## TiTa2Nb2N5 (C2/m): setting the mean nearest-neighbour distance by thickness of a film with (100) faces

The goal is the thickness of a film with (100) faces at which TiTa2Nb2N5 (C2/m) has a mean nearest-neighbour distance of 2.035 Å, to within 0.003 Å. Runs use PBEsol in the unnamed plane-wave code. Runs are restricted to 3.5, 6.9, 10.4 and 13.9 Å, and no other settings can be requested.

Starting at 13.9 Å, the result is 2.092 Å. 6.9 Å is tried next and gives 2.064 Å. It was the only direction left, because the first run used an extreme setting and its value was too high. Still short of the target, so we continue in the same direction to 3.5 Å and get 2.035 Å. This is within the tolerance, so the search ends.